At what pressure does the band gap of La2AlFeO6 (Fm-3m) come to 0.465 eV, within 0.005 eV? I answered this with vdW-DF2 calculations in SIESTA. Prior to the calculations reported here, each structure was relaxed with r2SCAN. In practice, runs were possible at the following settings and no others: 0, 2.5, 5 and 7.5 GPa.

A first run was made at 2.5 GPa, and the result is 0.433 eV. The value is below the target, but with only one result the direction is unclear, so I tried 7.5 GPa next, which gives 0.369 eV. A straight line through the last two runs reaches the target at about 0.0 GPa. The nearest available setting is 0 GPa, which gives 0.465 eV. This is within the tolerance, so the search ended here.